Task: find the thickness of a film with (110) faces at which the mean nearest-neighbour distance of TaC (zinc blende) reached 2.044 Å, within 0.001 Å. Calculations were run with PET-OMat-S in UPET 0.3.1. We could run the calculations at 5, 6.7, 8.4 and 10.1 Å, and at no other settings.

Run 1 was made at 10.1 Å and gave 2.051 Å. The first run had used a setting at one end of the range, and its result was too high. Only settings on one side were left, so 8.4 Å came next. It gave 2.044 Å. That met the target within the tolerance. The search was closed after two runs.